The mean nearest-neighbour distance of MgCu2O4 (I4_1/a) as a function of pressure: work so far

For MgCu2O4 (I4_1/a), the task is to tune the pressure until the mean nearest-neighbour distance is 1.889 Å, within 0.001 Å. Each setting is calculated with WC in SIESTA 5.4.2. The setup allows runs at 0, 1.5, 3 and 6 GPa only, and nothing in between.

The first run, at 1.5 GPa, gives 1.885 Å.

Our current value was too low. Physics helps here: pressure usually brings the atoms closer together. That fixes the side of the next setting, 0 GPa, and the run there gave 1.889 Å. That result falls inside the tolerance, and the search ends after two runs.